This search seeks the strain along [001] under uniaxial stress at which the volume per atom of VSnS4 (P2/m) equals 18.765 Å³ within 0.010 Å³, computed with LDA in CP2K. The accessible settings are restricted to -1.6, -0.8, 0, +0.8 and +1.6 %.

The first run, at 0 %, gives 18.659 Å³.

With the value too low, the next step follows from physics: stretching a crystal usually gives it more volume. Hence +1.6 %, giving 18.768 Å³. This is within tolerance of the target, and no further runs are needed.